# Finding a target mean nearest-neighbour distance among crystals that contain niobium

We search 12 crystals that contain niobium for one whose mean nearest-neighbour distance equals 2.762 Å within 0.030 Å. Each candidate in turn gets a calculation with PET-OMAD-S in UPET 0.3.1.

For every candidate, we already know the mean atomic mass, listed here:

```json
[
  {"candidate": "Nb2SbC (P6_3/mmc)", "mean atomic mass (u)": 79.9},
  {"candidate": "Ba3MgNb2O9 (P-3m1)", "mean atomic mass (u)": 51.1},
  {"candidate": "Nb2Mo (CdI2 type)", "mean atomic mass (u)": 93.9},
  {"candidate": "TaNbSbPS2 (Pm)", "mean atomic mass (u)": 81.8},
  {"candidate": "TaNbSi2C4 (P3m1)", "mean atomic mass (u)": 47.3},
  {"candidate": "Ta3Nb3C4N2 (Pm)", "mean atomic mass (u)": 74.8},
  {"candidate": "NbBiTe4 (Pmn2_1)", "mean atomic mass (u)": 135.4},
  {"candidate": "Nb3Al5 (Pmmm)", "mean atomic mass (u)": 51.7},
  {"candidate": "Nb3VN4 (P-6m2)", "mean atomic mass (u)": 48.2},
  {"candidate": "Nb2Cr2CN (P4mm)", "mean atomic mass (u)": 52.6},
  {"candidate": "Ca2Nb2O7 (C2/m)", "mean atomic mass (u)": 34.4},
  {"candidate": "NbW4 (R-3m)", "mean atomic mass (u)": 165.7}
]
```

The choice follows a trend from earlier results for crystals that contain niobium: those with a higher mean atomic mass mostly have a larger mean nearest-neighbour distance.

For Ca2Nb2O7, the first candidate, the calculated mean nearest-neighbour distance is 1.936 Å. This is too low, so the next candidate has a higher mean atomic mass: NbBiTe4, with 135.4 u. It gives 2.824 Å. Too high, so we pick a crystal with a lower mean atomic mass, namely Nb2Mo at 93.9 u. It yields 2.762 Å. That matches the target of 2.762 Å, and the search stops after three runs.